**Search among crystals that contain silicon for a target reflectance at 589 nm**

Calculations with PBEsol in VASP 6.6.1 are run on 8 crystals that contain silicon, one after the other, until one has a reflectance at 589 nm of 17.0 % within 1.0 %.

Earlier calculations give the band gap for each candidate. These values are listed below.

| candidate | structure | band gap (eV) |
|---|---|---|
| CuAgHgSiSe4 | I-4 | 0.0 |
| HgSiSe | P2_1/m | 0.0 |
| Ca12Si3SnO4 | Im-3m | 0.0 |
| CaAgAuSiS4 | C2 | 0.5 |
| SiGe6O8 | F-43m | 2.3 |
| SiC | zinc blende | 1.2 |
| Nb5Si3 | P6_3/mcm | 0.0 |
| Mg7CdSi4 | P-43m | 0.0 |

Earlier data on crystals that contain silicon show a trend. A larger band gap mostly comes with a lower reflectance at 589 nm.

First candidate: CuAgHgSiSe4. Result: 29.2 %. To bring the value down, a crystal with a larger band gap is chosen. This is CaAgAuSiS4 (0.5 eV), which gives 27.7 %. The value is above the target, so we pick a larger band gap. SiC has 1.2 eV and gives 22.7 %. Too high. Next is SiGe6O8, whose band gap is larger at 2.3 eV. The result is 17.6 %. This crystal is the one that was looked for.